The question is at which biaxial strain in the (0001) plane the in-plane stress of CdIr4 (R-3m) reaches -10.1 GPa, within 0.9 GPa. Calculations with r2SCAN in VASP answer it. Calculations are available only at -1.5, -0.75, +0.75 and +1.5 %, so the answer must be chosen from these settings.

The first run, at -0.75 %, gives -4.9 GPa.
The value so far is too high. Since more stretching needs more tensile stress, the next run uses -1.5 %, which gives -10.2 GPa.
This meets the target of -10.1 GPa within the tolerance, and no further runs are needed.
Interpolating between the calculated settings, -10.1 GPa itself corresponds to roughly -1.486 %.